Our task is to find the share of Nb replaced by Mo that brings the lattice parameter a of NbGa3 (I4/mmm) to 3.7713 Å, within 0.0004 Å. Each trial is a calculation with PBEsol, run in the unnamed code. Not every setting can be computed. The runs are limited to 0, 6.25, 11.11 and 20 %.

The search begins at 20 %, and this run gives 3.7652 Å.
The opening run, at one extreme of the settings, fell short of the target. Because of this, only settings on one side are left. We try 11.11 % next and obtain 3.7692 Å.
From the last two points, a straight line predicts the target at roughly 6.4 %. At 6.25 %, the nearest available setting, we get 3.7711 Å.
We are now within the tolerance, and the search is complete.